Searching crystals of the Cu3Au type that contain scandium for a chosen density

In this example, the question is which of 10 crystals of the Cu3Au type that contain scandium has a density of 2.6 g/cm³, within 0.2 g/cm³. We calculate the density for one candidate at a time, using PBE in VASP.

The mean atomic mass of each candidate is already known, as listed in the table below.

```
candidate  mean atomic mass (u)
Sc3W                      79.68
Cs3Sc                    110.92
LiSc3                     35.45
ScW3                     149.12
ScMo3                     83.20
Sc3Be                     35.97
Sc3Fe                     47.68
Y3Sc                      77.92
Sc3Ge                     51.87
Sc3Ru                     58.98
```

Earlier results for crystals of the Cu3Au type that contain scandium show that those with a higher mean atomic mass mostly have a higher density. We can use this to guide the choice.

To start, we calculate Sc3Fe and obtain 4.1 g/cm³.

That is too high, so next is a crystal with a lower mean atomic mass: LiSc3, at 35.45 u. It gives 2.5 g/cm³.

That value is close enough to the target of 2.6 g/cm³, and this crystal is the one the search was after. It took two runs.